The question here is which of 9 crystals of two elements has a density of states near the Fermi level of 0.47 states/eV per atom, within 0.02 states/eV per atom. The density of states near the Fermi level is calculated one candidate at a time with PBE+D4 in CP2K 2026.2.

The volume per atom of each candidate is already known from earlier calculations and is listed in the table below.

```
candidate  structure  volume per atom (Å³)
LaH2          rutile                 15.90
GaP        NiAs type                 16.72
CuO         P4_2/mmc                 11.08
ZnAu       CsCl type                 15.54
SiC          WC type                  8.82
K3Ba           Fm-3m                 70.56
CuAu2       P6_3/mmc                 15.61
GaS        rock salt                 17.55
AuSe        wurtzite                 25.03
```

Previous results for crystals of two elements indicate that the density of states near the Fermi level is mostly higher where the volume per atom is larger. This relation guided the search.

Starting with K3Ba, the density of states near the Fermi level comes out as 1.15 states/eV per atom.

The value is too high. The next choice is therefore AuSe, which has a smaller volume per atom of 25.03 Å³, and its result is 0.71 states/eV per atom.

Since the result is above the target, a crystal with a smaller volume per atom is chosen next. This is SiC, whose volume per atom is 8.82 Å³, and it gives 0.28 states/eV per atom.

A straight line through the two latest results points to a volume per atom near 15.98 Å³. The remaining candidate closest to this is LaH2 (15.90 Å³). The calculation yields 0.47 states/eV per atom.

Since this lies within the tolerance, this crystal is the one being searched for.